This search looks for the thickness of a film with (11-20) faces that gives HfAlN2F (P-6m2) a band gap of 0.17 eV. The tolerance is 0.02 eV. Each run uses optB88-vdW in CP2K. The structures used here come from an earlier relaxation with PBE. Settings are fixed in advance. They are 6.6, 8.3, 10 and 11.6 Å, and runs are possible at these only.

The first run is at 11.6 Å. It gives 0.52 eV. The first run used the setting at one end of the range. Its value was too high. Only settings on one side remain. The next run uses 8.3 Å. It gives 0.43 eV.

The target is still ahead in the same direction. The next setting is 6.6 Å. It yields 0.16 eV. That is close enough to 0.17 eV. No further runs are needed.